**Tuning the minimum direct gap of BN (P6_3/mmc) by biaxial strain in the (0001) plane**

The goal is a minimum direct gap of 4.980 eV for BN (P6_3/mmc), within 0.008 eV. We vary the biaxial strain in the (0001) plane and calculate with G0W0@PBE in ABINIT. All geometries had been optimized with r2SCAN+rVV10 before this work. Calculations are available only at -0.5, 0, +0.5 and +1 %.

The search begins at +1 %, with a result of 4.821 eV.

The search began at an end of the available settings. That result falls short of the target. The next candidate is +0.5 %, on the only side left. It yields 4.877 eV.

A linear estimate from the last two runs gives about −0.42 %. We run at −0.5 %, the closest setting, and obtain 4.981 eV.

This value is close enough to 4.980 eV. The search is complete after three runs.

A full list of the runs, in order, is given below.

| strain (%) | minimum direct gap (eV) |
|---|---|
| 1 | 4.821 |
| 0.5 | 4.877 |
| −0.5 | 4.981 |